Which number of layers brings the band gap of BeSnS2 (Cm) to 1.516 eV, give or take 0.020 eV? The calculations below, done with PBE+D3(BJ) in GPAW, settle it. Runs were only possible at 1, 2, 3 and 4 layers, so the answer is limited to those points.

First try: 4 layers, which gives 1.298 eV. With the first run at the end of the range already too low, the search could only move one way. Running 3 layers gave 1.429 eV.

That moved the right way but not far enough, so the next run is at 2 layers, further on. It gives 1.530 eV. With that, the target is met within tolerance and no further runs are needed.